The strain along [001] under uniaxial stress at which Mg3ZnTe4 (Cmmm) reaches a target density

We look for the strain along [001] under uniaxial stress at which the density of Mg3ZnTe4 (Cmmm) reaches 5.413 g/cm³ within 0.005 g/cm³, and answer this with PET-OMAD-S calculations in UPET 0.3.1. The available settings are -1.5, 0, +1.5 and +3 %, and no others.

We start at 0 % and obtain 5.378 g/cm³.
The current result is too low. It is known that stretching a crystal usually lowers its density. The search accordingly steps to -1.5 %, where the value becomes 5.411 g/cm³.
With this value inside the tolerance, no further run is needed.